For Co2PdPtO4 (P2/m) we ask which biaxial strain in the (010) plane gives a density of 9.809 g/cm³ within 0.010 g/cm³. The answer comes from a series of PET-MAD-S 1.6 calculations carried out in UPET 0.3.1. We can only run the calculation at the following settings: 0, +0.75, +1.5 and +2.25 %.

We begin with +1.5 %, which gives 9.618 g/cm³. The current value is too low, and since stretching a crystal usually lowers its density, we choose 0 % for the next run. It yields 9.803 g/cm³. Since this lies within the tolerance, we stop here.